Which biaxial strain in the (0001) plane brings the mean nearest-neighbour distance of La2SO2 (P-3m1) to 2.515 Å, within 0.002 Å, can be answered with PBE+D3(BJ) calculations in SIESTA, and that is what was done here. The calculations can only be done at 0, +0.8, +1.6 and +2.4 %, not at values in between.

At +0.8 %, the first result is 2.535 Å. The result lies above the target, and a second run at +2.4 % is needed to see which way the value moves. It comes out at 2.514 Å. That meets the target within the tolerance, so we can stop here.